Calculations with r2SCAN+D3(BJ) in the unnamed code are run on 14 arsenic-doped crystals in turn. The aim is a substitution energy of 1.16 eV. The tolerance is 0.09 eV. Each candidate has a change in volume per atom from earlier calculations. These values are collected in the following table.

```json
[
  {"candidate": "WMoSe4", "crystal structure": "P-6m2", "defect": "As-doped, cell of 24 atoms", "change in volume (%)": -0.79},
  {"candidate": "TiMo3Te2Se6", "crystal structure": "Imm2", "defect": "As-doped, cell of 24 atoms", "change in volume (%)": -0.41},
  {"candidate": "NbSnSeS3", "crystal structure": "Cm", "defect": "As-doped, cell of 36 atoms", "change in volume (%)": -0.50},
  {"candidate": "AgBC4N4", "crystal structure": "P-43m", "defect": "As-doped, cell of 40 atoms", "change in volume (%)": 2.95},
  {"candidate": "YN", "crystal structure": "rock salt", "defect": "As-doped, cell of 54 atoms", "change in volume (%)": 2.38},
  {"candidate": "Zn2PN3", "crystal structure": "Cmc2_1", "defect": "As-doped, cell of 36 atoms", "change in volume (%)": 4.48},
  {"candidate": "Sb2Se3", "crystal structure": "Pnma", "defect": "As-doped, cell of 40 atoms", "change in volume (%)": -0.46},
  {"candidate": "Bi3Sb3Te5Se4", "crystal structure": "P1", "defect": "As-doped, cell of 30 atoms", "change in volume (%)": -1.51},
  {"candidate": "CdCu2SiS4", "crystal structure": "Pmn2_1", "defect": "As-doped, cell of 32 atoms", "change in volume (%)": 1.13},
  {"candidate": "ZrSnSe2S2", "crystal structure": "P2/m", "defect": "As-doped, cell of 24 atoms", "change in volume (%)": -1.00},
  {"candidate": "WMo2SnTe8", "crystal structure": "Pm", "defect": "As-doped, cell of 24 atoms", "change in volume (%)": -1.61},
  {"candidate": "Ga3In3Te4Se2", "crystal structure": "Cm", "defect": "As-doped, cell of 36 atoms", "change in volume (%)": -2.58},
  {"candidate": "Bi2Sb2Te3Se3", "crystal structure": "R3m", "defect": "As-doped, cell of 40 atoms", "change in volume (%)": -1.83},
  {"candidate": "Ti2Sn3Se4S6", "crystal structure": "P3m1", "defect": "As-doped, cell of 45 atoms", "change in volume (%)": -0.20}
]
```

Among arsenic-doped crystals, a larger change in volume per atom mostly goes with a higher substitution energy. The search uses this to choose the next candidate.

Candidate one is As-doped WMoSe4. It yields 1.59 eV.

The result lies above the target. The search moves to a smaller change in volume per atom. The next candidate is As-doped Bi2Sb2Te3Se3, with −1.83 %. It yields 0.90 eV.

A linear estimate from the last two results points to a change in volume per atom of about −1.44 %. The closest remaining candidate is As-doped Bi3Sb3Te5Se4, with −1.51 %. Its result is 1.14 eV.

This is the crystal the search was looking for. It was found after three runs.